## Screening of crystals of space group R3m for a specified Young's modulus

Which of 14 crystals of space group R3m has a Young's modulus of 169.58 GPa, within 10.00 GPa? Candidates are calculated one by one, using PET-OMAD-S in UPET.

Earlier calculations give the following values of volume per atom for the candidates.

```
candidate	volume per atom (Å³)
Si3SnC4	11.67
AlCu2Ag	13.43
Si7Sn	21.60
Cd5Te4Se	32.98
Ti4PdPt3Si3Sn	17.25
Bi4Sb3As	31.29
NbAu3SeS3	25.83
MgPbTeSe	26.87
ScAgSeS	19.75
ZnCdSeS	23.52
ZnHgTeS	26.51
ZrTi4Nb3N8	10.06
MgCdTe2	33.78
ZnIn4As4S	26.65
```

For crystals of space group R3m, previous results indicate that the Young's modulus is mostly lower where the volume per atom is larger. The choice of the next candidate follows this trend. First candidate: Bi4Sb3As, giving a Young's modulus of 54.18 GPa. Next comes ZnCdSeS, chosen for its smaller volume per atom of 23.52 Å³ because the last result was too low, and it yields 58.70 GPa. The value falls short of the target. We therefore moved to Ti4PdPt3Si3Sn, whose volume per atom is smaller at 17.25 Å³, and obtained 169.78 GPa. The result lies within tolerance of the target of 169.58 GPa, so the search closes with this crystal.